At which biaxial strain in the (001) plane does the band gap of Sr2MgWO6 (I4/m) reach 5.66 eV, within 0.01 eV? PBE0@PBE calculations in GPAW 26.7.0 answer this. The crystal structures were relaxed with PBE beforehand. Calculations are available only at the following settings: -3.6, -2.4, -1.2 and 0 %.

The run at -1.2 % comes first and gives 5.49 eV. The result lies below the target, and one run cannot show which way to move. The run at 0 % gives 5.44 eV. The change moved away from the target. A run on the other side, at -2.4 %, gives 5.57 eV. Drawing a straight line through the last two results puts the target near -4.1 %. At -3.6 %, the nearest setting, the value is 5.66 eV. With this value inside the tolerance, the search is complete after four runs.